### Search over biaxial strain in the (001) plane for a target mean nearest-neighbour distance of MgSb2O6 (P4_2/mnm)

Goal: a mean nearest-neighbour distance of 2.0187 Å (tolerance 0.0002 Å) for MgSb2O6 (P4_2/mnm), by adjusting the biaxial strain in the (001) plane. Method: PBE in VASP. The available settings are limited to -1.5, 0, +1.5 and +3 %, and I have no runs at any other value.

I started at 0 % and obtained 2.0175 Å. The last value was too low. Because stretching a crystal usually moves its atoms apart, I chose +3 % for the next run, and it gave 2.0194 Å. From a straight line through the last two runs I expected the target near +1.9 %. The run at +1.5 %, the nearest setting, gave 2.0188 Å. The result lies within the tolerance of the target, so no further runs are needed.